The search is for one of 12 crystals of two elements with a volume per atom of 11.32 Å³, give or take 0.90 Å³. Each candidate is calculated in turn with RPBE in VASP. What we already know is the mean atomic mass of each crystal:

| candidate | mean atomic mass (u) |
|---|---|
| Fe2O3 (R-3c) | 31.9 |
| AuSn (NiAs type) | 157.8 |
| Rb3Ba (I4/mmm) | 98.4 |
| TaC (rock salt) | 96.5 |
| WSi2 (P6_222) | 80.0 |
| NiSi2 (fluorite) | 38.3 |
| HfN (zinc blende) | 96.2 |
| ZrB2 (P6/mmm) | 37.6 |
| InTe (rock salt) | 121.2 |
| InBi (P4/nmm) | 161.9 |
| YSi (Cmcm) | 58.5 |
| TaF3 (ReO3 type) | 59.5 |

For crystals of two elements, earlier results show that mean atomic mass and volume per atom tend to rise together: a higher mean atomic mass mostly means a larger volume per atom. We use this to pick the next candidate.

The search begins with AuSn, giving 24.64 Å³. The result is above the target, so we turn to a crystal with a lower mean atomic mass, namely InTe (121.2 u), which gives 32.41 Å³. Contrary to the rule of thumb, InTe takes us further from the target. The mean atomic mass is clearly not the whole story, but the search continues. Because the result is too high, we choose HfN, whose mean atomic mass of 96.2 u is lower. Its result is 15.04 Å³. That is too high, so the next pick has a lower mean atomic mass: WSi2, at 80.0 u. It gives 13.77 Å³. On a straight line through the last two results, the target falls at a mean atomic mass of about 48.7 u. So we try YSi, the closest one left at 58.5 u, and get 22.14 Å³. The result for YSi moved away from the target, against the rule of thumb, so the mean atomic mass is not all that counts. The search goes on. Since the value was too high, ZrB2 was calculated next, its mean atomic mass of 37.6 u being lower. The result was 10.44 Å³. With this result, the search is over: this is the crystal we wanted, found after six runs.